### Biaxial strain in the (0001) plane at which CrC (WC type) attains the wanted mean nearest-neighbour distance

The biaxial strain in the (0001) plane at which the mean nearest-neighbour distance of CrC (WC type) reaches 2.0115 Å within 0.0010 Å is sought. It is determined by rSCAN calculations with GPAW. The settings available for runs are limited to -3, -2, -1 and 0 %.

At 0 %, a value of 2.0265 Å is obtained. It is known that stretching a crystal usually moves its atoms apart. With the current value too high, -1 % was therefore chosen next, and 2.0187 Å was obtained. Linear estimation from the last two runs gives about -1.9 %. The run is made at -2 %, the closest available, with the result 2.0113 Å. With this, 2.0115 Å is matched within the tolerance after three runs, and the search is closed.